For Ga3InO6 (Cm), the density depends on the share of Ga replaced by Al. The aim is to find the setting that gives 5.043 g/cm³ within a tolerance of 0.080 g/cm³, and PBEsol calculations in VASP are used for this. Only a limited set of settings is available for the calculations, namely 0, 33.3, 66.7 and 100 %.

At 100 %, the calculation yields 4.575 g/cm³.

The first run was made at the extreme setting, and the value obtained is too low. Only settings on one side remain, so 33.3 % is taken next. It gives 5.652 g/cm³.

A straight line through the last two runs reaches the target at about 71 %. The nearest available setting is 66.7 %, which gives 5.072 g/cm³.

Since this lies within the tolerance, no further run is needed.